For WMoS4 (C2/m), the number of layers is varied until the band gap equals 1.271 eV within 0.040 eV. Each run is a PBE+D3(BJ) calculation in VASP. Runs are available only at the following settings: 1, 2, 3 and 4 layers.

The search starts at 3 layers, which gives 1.030 eV. This is below the target. One run does not show which direction to go, so a second run is made at 4 layers. It gives 0.987 eV. Wrong direction. Next: 1 layer, on the opposite side. Result: 1.794 eV. Since the target falls between the values at 1 layer and 3 layers, 2 layers is chosen next. Result: 1.250 eV. The target of 1.271 eV is met within tolerance, and the search stops here.

Runs described above, in the order in which they were made:

```
layers  band gap (eV)
3               1.030
4               0.987
1               1.794
2               1.250
```